We look for the pressure at which SnPb3S4 (Cmmm) has a lattice parameter b of 11.83 Å, within 0.02 Å. All runs use r2SCAN in VASP 6.6.1. The available settings are limited to 0, 2, 4 and 6 GPa.

Run 1 at 6 GPa gives 11.51 Å. It is known that pressure usually shortens the lattice parameters. With the value too low, the next setting is 2 GPa, and it gives 11.72 Å.

By a straight line through the last two points, the target lies near −0.1 GPa. At 0 GPa, the closest available, the result is 11.84 Å. The target, 11.83 Å, is met within tolerance. Search complete.